# A chosen formation energy sought among crystals that contain niobium

The question was which of 9 crystals that contain niobium has a formation energy of -1.562 eV/atom, within 0.060 eV/atom. The formation energy was calculated with PBEsol in VASP, for one candidate at a time. From earlier calculations, the following values of mean nearest-neighbour distance are available for the candidates:

| candidate | structure | mean nearest-neighbour distance (Å) |
|---|---|---|
| Nb3V2N5 | R-3m | 2.1133 |
| NbRe2 | CdI2 type | 2.7081 |
| NbRu | NiAs type | 2.5980 |
| ZrTi2NbSi8 | Amm2 | 2.5116 |
| Ti2TaNbO8 | C222 | 1.9832 |
| Hf4Nb2CN5 | P-3m1 | 2.2103 |
| NbCo2Ir | P4/mmm | 2.6093 |
| Ta5NbN6 | R3 | 1.9698 |
| NbVAsP | Imm2 | 2.4440 |

The candidates were chosen with the help of earlier results for crystals that contain niobium, in which a larger mean nearest-neighbour distance mostly goes together with a higher formation energy.

A value of -0.356 eV/atom was obtained for NbCo2Ir, the first candidate. The result exceeded the target, and Hf4Nb2CN5, whose mean nearest-neighbour distance was 2.2103 Å, was chosen for its smaller mean nearest-neighbour distance. It gave -1.556 eV/atom. The tolerance is met, so this is the crystal that was being looked for.